## The pressure at which NaLi3H8N4 (C2) reaches a given lattice parameter b

The question here is what pressure brings the lattice parameter b of NaLi3H8N4 (C2) to 9.95 Å, within 0.04 Å. Runs with r2SCAN in the unnamed code are used to find it. Calculations exist at 0, 1.5, 3 and 4.5 GPa. Settings in between were not run.

The first run, at 0 GPa, gives 10.44 Å. The value so far is too high. Since pressure usually shortens the lattice parameters, the next run uses 3 GPa, which gives 9.94 Å. That lies close enough to the target of 9.95 Å, so no further runs are needed.